The minimum direct gap of In4SbAsP2 (P-4m2) depends on the pressure. Target: 0.598 eV, tolerance 0.030 eV. Each run is an HSE06 calculation in PySCF. All geometries come from a prior relaxation with PBEsol. Runs are possible at 0, 2, 4, 6 and 8 GPa only.

First run, at 0 GPa: 0.420 eV.

Too low on the first run, which used an end setting. The remaining settings all lie on one side. Next: 2 GPa. Result: 0.591 eV.

This is within the tolerance. The search ends after two runs.